## TaB2 (P6/mmm): biaxial strain in the (0001) plane required for a target density

At which biaxial strain in the (0001) plane does the density of TaB2 (P6/mmm) come to 12.561 g/cm³, within 0.020 g/cm³? This is determined with LDA in SIESTA. Calculations are available only at -0.75, 0, +0.75 and +1.5 %.

Starting at 0 %, the result is 12.677 g/cm³. +0.75 % is chosen next because the value is too high and stretching a crystal usually lowers its density. It gives 12.571 g/cm³. This meets the target within tolerance, which ends the search.